This page tracks a search: what biaxial strain in the (001) plane brings the volume per atom of Ni3PtSi3Ge (Pm) to 13.45 Å³, to within 0.03 Å³? The calculations use MACE-MPA-0 in MACE. We pick the answer from -2.4, -1.2, 0, +1.2 and +2.4 %, because those are the only settings we can run.

Starting at 0 %, we obtain 13.30 Å³. The current value is too low. Physics tells us that stretching a crystal usually gives it more volume. On that basis we pick +1.2 % next and get 13.44 Å³. This lies within the tolerance, so the search stops here after two runs.